This entry records the search for a crystal, among 13 crystals of space group Cm, with a volume per atom of 15.6 Å³, within 0.9 Å³. The volume per atom is calculated with SevenNet-0 in SevenNet, one candidate at a time. The table below gives the known mean atomic mass for every candidate.

| candidate | mean atomic mass (u) |
|---|---|
| LaGdY10 | 98.77 |
| KNaAg2Se2 | 72.63 |
| MoAsP | 67.28 |
| Al2Ga3InN6 | 38.50 |
| Cd3HgS4 | 83.26 |
| Al2Ga3InAs2N4 | 48.65 |
| InGe2SbTe5 | 113.32 |
| YScTa2O8 | 51.98 |
| In3SbAsP | 95.35 |
| ZnAl4CdO8 | 29.55 |
| LuAlGaInO6 | 48.25 |
| AsP2N5 | 25.86 |
| Hf2Ti3NbN6 | 56.46 |

Earlier results for crystals of space group Cm show that those with a higher mean atomic mass mostly have a larger volume per atom. This trend guides the choice of the next candidate.

The search begins with Cd3HgS4, for which the calculated volume per atom is 26.5 Å³. With the value too high, YScTa2O8 is chosen next for its lower mean atomic mass of 51.98 u. The calculation returns 13.4 Å³. A linear estimate from the two most recent results places the target near a mean atomic mass of 57.23 u. The closest remaining candidate is Hf2Ti3NbN6 (56.46 u), which yields 10.6 Å³. The calculation for Hf2Ti3NbN6 does not follow the rule of thumb, as the result moves away from the target. Other factors besides the mean atomic mass therefore play a part, and further candidates are examined. With the value too low, KNaAg2Se2 is chosen next for its higher mean atomic mass of 72.63 u. The calculation returns 28.0 Å³. From the last two results, a linear estimate suggests a mean atomic mass of about 61.11 u. The nearest candidate still available is MoAsP, with a mean atomic mass of 67.28 u. It returns 15.9 Å³. With this result inside the tolerance, the crystal sought has been found after five runs.